At which pressure does GaAlP2 (P3m1) have a mean nearest-neighbour distance of 2.347 Å? A deviation of up to 0.002 Å is accepted. The search uses PBEsol calculations run in VASP. The set of accessible settings is limited to 0, 0.5, 1 and 2 GPa.

A first run at 1 GPa gives 2.350 Å.
The current value is too high. It is known that pressure usually brings the atoms closer together. The next setting is chosen on that basis. The run uses 2 GPa. It gives 2.342 Å.
The settings 1 GPa and 2 GPa are neighbours in the range. The target of 2.347 Å lies between their results. Neither result is within the tolerance. The closer one is 1 GPa, with 2.350 Å. A straight line between the two results reaches the target at about 1.38 GPa.